# Finding the biaxial strain in the (0001) plane that gives ZnGaPS (R3m) a chosen mean nearest-neighbour distance

We want to find the biaxial strain in the (0001) plane at which ZnGaPS (R3m) has a mean nearest-neighbour distance of 2.3415 Å, give or take 0.0008 Å. To get there we run WC calculations in SIESTA. Keep in mind that runs are possible only at -1.5, -1, -0.5 and 0 %, and at no other setting.

At -1.5 %, our first calculation comes out at 2.3254 Å. Here the physics tells us where to go: stretching a crystal usually moves its atoms apart. Our value is too low, so we step to -1 % and get 2.3310 Å. A straight line through the last two runs reaches the target at about -0.06 %. The nearest setting we can use is 0 %, and it gives 2.3417 Å. Close enough, so no further runs are needed.